Here the aim is to find, among 12 crystals of two elements, one with a band gap of 2.45 eV, within 0.10 eV. The calculations use r2SCAN+rVV10 in the unnamed plane-wave code and cover one candidate at a time. The table below lists the shortest interatomic distance of each candidate. These values come from earlier calculations.

<table>
<tr><th>candidate</th><th>structure</th><th>shortest distance (Å)</th></tr>
<tr><td>Li2O</td><td>P-3m1</td><td>1.896</td></tr>
<tr><td>YCl</td><td>R-3m</td><td>2.753</td></tr>
<tr><td>TiTe2</td><td>CdI2 type</td><td>2.765</td></tr>
<tr><td>Sb2Te3</td><td>tetradymite</td><td>3.001</td></tr>
<tr><td>HgI2</td><td>2H-MoS2 type</td><td>3.064</td></tr>
<tr><td>ScCl</td><td>R-3m</td><td>2.577</td></tr>
<tr><td>GeSe</td><td>GeS type</td><td>2.557</td></tr>
<tr><td>SnO</td><td>Cmce</td><td>2.136</td></tr>
<tr><td>BeI2</td><td>CdI2 type</td><td>2.682</td></tr>
<tr><td>WSe2</td><td>2H-MoS2 type</td><td>2.530</td></tr>
<tr><td>PbSe</td><td>Cmcm</td><td>2.809</td></tr>
<tr><td>CaBi2</td><td>Cmcm</td><td>3.151</td></tr>
</table>

Earlier results for crystals of two elements show that those with a larger shortest interatomic distance mostly have a smaller band gap. This guides the choice.

1. The first candidate is GeSe. Its band gap comes out as 1.03 eV.
2. The value is too low. So the search moves to a smaller shortest interatomic distance. The next candidate is Li2O (1.896 Å), which gives 2.40 eV.

That matches the target. No further crystal needs to be checked.